Worked exercise: from a list of 10 crystals that contain selenium, identify one with a minimum direct gap of 2.176 eV, give or take 0.070 eV. The calculations use LDA in FLEUR and are done one by one. The crystal structures had been relaxed beforehand with r2SCAN.

The known mean atomic masses of the candidates are these.

```
candidate    structure  mean atomic mass (u)
Ge3TeSeS          P3m1                 76.09
InTlSe2         I4/mcm                119.29
MgSe         NiAs type                 51.64
Sc2GeTe2Se2      I-4m2                 82.24
AlCdAsSe           R3m                 73.32
Pb4Te2SeS         C2/m                149.38
Pb2SeS            R-3m                131.36
Be2TeSe          P-4m2                 56.15
CsYSe2            R-3m                 94.94
AlAgSe2       P6_3/mmc                 73.20
```

For crystals that contain selenium, earlier results indicate that the minimum direct gap is mostly smaller where the mean atomic mass is higher. We let this steer the search. For the first candidate, Be2TeSe, we obtain a minimum direct gap of 1.763 eV. Since the value is too low, we choose MgSe, with a lower mean atomic mass of 51.64 u, and obtain 2.154 eV. That matches the target of 2.176 eV, so this crystal is the one sought.